## Which biaxial strain in the (0001) plane gives AlN (wurtzite) the wanted band gap

This search finds the biaxial strain in the (0001) plane that gives AlN (wurtzite) a band gap of 4.94 eV, within 0.02 eV. Each run is an LDA calculation in SIESTA. The accessible settings are limited to -1.5, -1, -0.5 and 0 %.

At 0 %, the first run yields 4.61 eV. Since the first run sat at the edge of the available settings and fell short of the target, the search can move in one direction only. -0.5 % comes next and yields 4.73 eV. A straight line through the two latest results meets the target near -1.37 %, so the next run uses -1.5 % and gives 4.95 eV. The value falls within the tolerance, and no further runs are needed.